To find the strain along [001] under uniaxial stress at which the density of InSb (Pmna) comes to 6.942 g/cm³ (within 0.010 g/cm³), I ran r2SCAN calculations in the unnamed code. The available runs are at -3, -1.5, 0, +1.5 and +3 %, and computing at any other setting was not possible.

A first run at 0 % yields 6.975 g/cm³. So far the result is too high, and stretching a crystal usually lowers its density. That points to +1.5 %, and running it gave 6.914 g/cm³. The search ends without a match. Results for 0 % and +1.5 % bracket 6.942 g/cm³, yet both miss the tolerance. Of the two, +1.5 % is closer (6.914 g/cm³). A linear estimate puts the target at about +0.8 %.